**Finding the strain along [110] under uniaxial stress that gives SrCaZrTiO6 (P4/n) its desired density**

The aim here is to find the strain along [110] under uniaxial stress at which SrCaZrTiO6 (P4/n) attains a density of 4.631 g/cm³, to within 0.007 g/cm³. The answer comes from calculations with PET-OMat-S, run in UPET 0.3.1. Calculations are available only at the following settings: -2.4, -1.2, 0, +1.2 and +2.4 %.

Starting at 0 % gives a value of 4.695 g/cm³. It is well established that stretching a crystal usually lowers its density. As the current result was too high, the setting +1.2 % was the sensible next choice, and it returned 4.662 g/cm³. Drawing a straight line through the last two points places the target near +2.3 %. The run is made at +2.4 %, the nearest possible setting, and returns 4.629 g/cm³. The value is acceptably close to 4.631 g/cm³, and no further runs are required.

All runs mentioned in the preceding account appear in the table below, listed in the order in which they were performed.

```
strain (%)  density (g/cm³)
0                     4.695
1.2                   4.662
2.4                   4.629
```